Finding the pressure that sets the maximum zone-centre phonon frequency without LO shift of HfSeS (P-3m1)

At which pressure does the maximum zone-centre phonon frequency without LO shift of HfSeS (P-3m1) reach 336 cm⁻¹, within 2 cm⁻¹? PBE+D3(BJ) calculations in GPAW 26.7.0 are used to find out. Runs are available only at 0, 2, 4 and 8 GPa.

We begin at 0 GPa and obtain 319 cm⁻¹. A run at one limit of the range gave a value that is too low. The search can only move inward from there. Next comes 4 GPa, with a result of 337 cm⁻¹. This meets the target of 336 cm⁻¹ within the allowed deviation. No further runs are needed. Interpolation gives about 3.78 GPa as the setting for exactly 336 cm⁻¹.